At which biaxial strain in the (001) plane does the mean nearest-neighbour distance of Ga3InAsP3 (Cm) reach 2.3933 Å, within 0.0020 Å? Calculations with PET-OMat-S in UPET are used to answer this question. Calculations are available only at the following settings: -3, -2, -1 and 0 %.

Starting at 0 % gives a value of 2.4160 Å.

It is well established that stretching a crystal usually moves its atoms apart. As the current result was too high, the setting -1 % was the sensible next choice, and it returned 2.4042 Å.

A straight line through the last two runs reaches the target at about -1.9 %. The nearest available setting is -2 %, which gives 2.3927 Å.

This meets the target within the tolerance, and three runs were needed in all.